### Search among films that contain zinc for a given band gap

This search covers 11 films that contain zinc. It seeks a band gap of 1.353 eV (tolerance 0.080 eV) and calculates it with PBEsol in GPAW for one candidate at a time.

Candidates and their mean nearest-neighbour distance, known from earlier calculations:

```
candidate,crystal structure,film,mean nearest-neighbour distance (Å)
ZnP2(001),P4_32_12,13.8 Å,2.225
ZnAlSbTe(11-20),R3m,8.7 Å,2.613
ZnTe(10-10),wurtzite,3.7 Å,2.558
BaZnSO(100),Cmcm,7.8 Å,2.211
MnZnS2(11-20),P3m1,3.8 Å,2.266
ZnCu2(100),I4/mmm,6.6 Å,2.469
Zn2HgTe2Se(11-20),P3m1,6.4 Å,2.547
Li2ZnGe(110),F-43m,10.8 Å,2.574
ZnAl2(001),Immm,8.5 Å,2.723
Zr4Zn2CoPd(110),–,"10 Å, Co at the surface",2.705
Ti2Zn(001),I4/mmm,21.4 Å,2.719
```

Earlier results show a pattern for films that contain zinc. Those with a larger mean nearest-neighbour distance mostly have a smaller band gap, which guides the next pick. The first candidate is MnZnS2(11-20). Its band gap comes out at 0.840 eV. The result falls short, so the search moves to a smaller mean nearest-neighbour distance: BaZnSO(100) (2.211 Å) yields 1.982 eV. The last two results, on a straight line, call for a mean nearest-neighbour distance near 2.241 Å. ZnP2(001) comes closest with 2.225 Å and gives 1.406 eV. With this result the search is complete: this crystal meets 1.353 eV.